Screening crystals that contain palladium for a specified effective hole mass

Among 11 crystals that contain palladium, one is sought whose effective hole mass lies within 0.1 mₑ of 2.9 mₑ. Each candidate is calculated in turn with PBE in VASP 6.6.1.

Earlier calculations give the following values of minimum direct gap for the candidates.

\begin{tabular}{lrr}
\hline
candidate & structure & minimum direct gap (eV) \\
\hline
HfPdSn & half-Heusler & 1.3 \\
Nb2Pd3S8 & Pbam & 0.9 \\
Hf2PdPtSiGe & Pmm2 & 0.8 \\
Ba4PdO6 & R-3c & 1.3 \\
MgPdO2 & Pmna & 1.2 \\
Ti2AlPd2P & R3m & 0.6 \\
Mg4PdO6 & R-3c & 2.0 \\
Rb2Pd3S4 & Fddd & 1.4 \\
Li2AgAuPd2O4 & Pmm2 & 0.6 \\
ZnPdO2 & Pmna & 1.2 \\
CaPdBr6 & R-3 & 0.8 \\
\hline
\end{tabular}

Among crystals that contain palladium, earlier calculations indicate that a larger minimum direct gap usually goes with a larger effective hole mass, and the search is guided accordingly.

1. Candidate 1: Ba4PdO6. Result: 1.4 mₑ.
2. Too low. Moving to a larger minimum direct gap, the search takes Mg4PdO6, whose minimum direct gap is 2.0 eV, and obtains 3.0 mₑ.

That identifies the crystal in question, and the search stops here.